Searching among films that contain phosphorus for a crystal with a chosen electron affinity

Among 13 films that contain phosphorus, the aim is to find a crystal with an electron affinity of 5.33 eV, within 0.02 eV. Each candidate is calculated in turn, using rSCAN in GPAW 26.7.0. The structures used here were relaxed beforehand with PBE, a separate method from the one used for the properties.

As a starting point, the workflow draws on earlier calculations of the band gap, listed here for every candidate.

<table>
<tr><th>candidate</th><th>crystal structure</th><th>film</th><th>band gap (eV)</th></tr>
<tr><td>GaIn2As2P(100)</td><td>I-4m2</td><td>8.4 Å</td><td>1.183</td></tr>
<tr><td>Al2GaAs2P(100)</td><td>I-4m2</td><td>8.0 Å</td><td>1.427</td></tr>
<tr><td>AlB2SbP2(11-20)</td><td>P3m1</td><td>3.6 Å</td><td>1.475</td></tr>
<tr><td>AlIn2As2P(010)</td><td>Cm</td><td>8.4 Å</td><td>1.574</td></tr>
<tr><td>Al3SbAsP(11-20)</td><td>P3m1</td><td>8.2 Å</td><td>1.179</td></tr>
<tr><td>GaP(10-10)</td><td>wurtzite</td><td>13.4 Å</td><td>1.647</td></tr>
<tr><td>AlGa2SbP2(11-20)</td><td>P3m1</td><td>8.1 Å</td><td>1.209</td></tr>
<tr><td>Ga3AsP2(11-20)</td><td>P3m1</td><td>7.9 Å</td><td>1.476</td></tr>
<tr><td>AlP(10-10)</td><td>wurtzite</td><td>13.5 Å</td><td>2.079</td></tr>
<tr><td>InBP2(11-20)</td><td>R3m</td><td>7.4 Å</td><td>0.751</td></tr>
<tr><td>AlGa2P3(100)</td><td>Cmc2_1</td><td>11.6 Å</td><td>2.001</td></tr>
<tr><td>BP(110)</td><td>zinc blende</td><td>11.3 Å</td><td>0.488</td></tr>
<tr><td>AlGaSbP(11-20)</td><td>R3m</td><td>8.3 Å</td><td>1.221</td></tr>
</table>

For films that contain phosphorus, a larger band gap has mostly been found together with a smaller electron affinity in earlier results. The search uses this to decide which candidate to calculate next.

The first candidate is AlB2SbP2(11-20), whose electron affinity comes out as 4.10 eV. The result falls short of the target, so the search moves to BP(110), whose band gap of 0.488 eV is smaller. It gives 5.33 eV. This crystal is therefore the one the search was looking for, and the search ends after two runs.